For HfTi7Si8 (Pm), the volume per atom is to be brought to 14.86 Å³, within 0.01 Å³, by varying the strain along [010] under uniaxial stress. Calculations with PBEsol in the unnamed code supply the values. Runs can be performed at -1, -0.5, 0, +0.5 and +1 % and at no other settings.

At -1 %, the starting point, the result is 14.74 Å³.

It is established that stretching a crystal usually gives it more volume. With the value so far too low, the search continues at -0.5 %. The result is 14.77 Å³.

A linear estimate from the last two results puts the target near +1.00 %. The closest setting available, +1 %, gives 14.86 Å³.

The search ends here, after three runs. The result is within the tolerance.